The question is at which pressure the Fermi velocity of ZnPbTeS (P4/mmm) reaches 5.90 ×10⁵ m/s, within 0.01 ×10⁵ m/s. Calculations with r2SCAN in VASP 6.6.1 answer it. Calculations are available only at 0, 0.5, 1 and 1.5 GPa, so the answer must be chosen from these settings.

In the first run, at 0 GPa, the value obtained is 5.67 ×10⁵ m/s. A value below the target at the extreme first setting leaves only the settings on one side. Of these, 0.5 GPa comes next and yields 5.75 ×10⁵ m/s. A straight line through the last two runs reaches the target near 1.44 GPa. The nearest available setting, 1.5 GPa, gives 5.91 ×10⁵ m/s. With this result inside the tolerance, the search stops.

The table below lists all runs described above, in the order in which they were performed.

\begin{tabular}{lr}
\hline
pressure (GPa) & mean Fermi velocity (×10⁵ m/s) \\
\hline
0 & 5.67 \\
0.5 & 5.75 \\
1.5 & 5.91 \\
\hline
\end{tabular}